Which of 10 films with (10-11) faces that contain boron has a density of states near the Fermi level of 0.369 states/eV per atom, within 0.006 states/eV per atom? The search answers this by calculating one candidate at a time with PBEsol in the unnamed plane-wave code.

For each candidate, the mean nearest-neighbour distance is already known from previous calculations. The table collects these values.

| candidate | crystal structure | film | mean nearest-neighbour distance (Å) |
|---|---|---|---|
| HfVB4(10-11) | – | 8 Å, Hf at the surface | 1.886 |
| ZrB2(10-11) | P6/mmm | 10.8 Å | 2.015 |
| HfB2(10-11) | – | 15 Å, Hf at the surface | 2.010 |
| MgB2(10-11) | P6/mmm | 8.5 Å | 1.923 |
| VB2(10-11) | P6/mmm | 15.6 Å | 1.885 |
| Zr2TiB6(10-11) | – | 13 Å, Ti at the surface | 2.009 |
| Al3In2B10(10-11) | – | 10 Å, In at the surface | 1.911 |
| Zr2HfB6(10-11) | – | 13 Å, Hf at the surface | 2.022 |
| TaVB4(10-11) | – | 8 Å, Ta at the surface | 1.877 |
| Hf5V2B14(10-11) | – | 15 Å, V at the surface | 1.990 |

For films with (10-11) faces that contain boron, earlier results link mean nearest-neighbour distance and density of states near the Fermi level. A higher value of one mostly comes with a lower value of the other. The choice of candidates follows this.

1. Hf5V2B14(10-11) is calculated first. It gives 0.212 states/eV per atom.
2. The result is too low. So the search turns to a smaller mean nearest-neighbour distance. The choice is VB2(10-11), at 1.885 Å. Its result is 0.371 states/eV per atom.

The result matches the target of 0.369 states/eV per atom within the tolerance. The search ends with this crystal.